**Tuning the volume per atom of WMo6 (Fmmm) by biaxial strain in the (010) plane**

The target is a volume per atom of 15.67 Å³ for WMo6 (Fmmm), with a tolerance of 0.03 Å³. The biaxial strain in the (010) plane is varied between runs, each calculated with EAM in LAMMPS. At settings other than -3, -2, -1 and 0 %, no runs could be done.

The search begins at -2 %, where the result is 15.32 Å³. It is known that stretching a crystal usually gives it more volume. With the current value too low, the search therefore moves to -1 %, where the result is 15.51 Å³. A straight line fitted through the two latest points meets the target near -0.2 %. The closest setting available, 0 %, yields 15.69 Å³. With this value the tolerance is met, and the search is complete.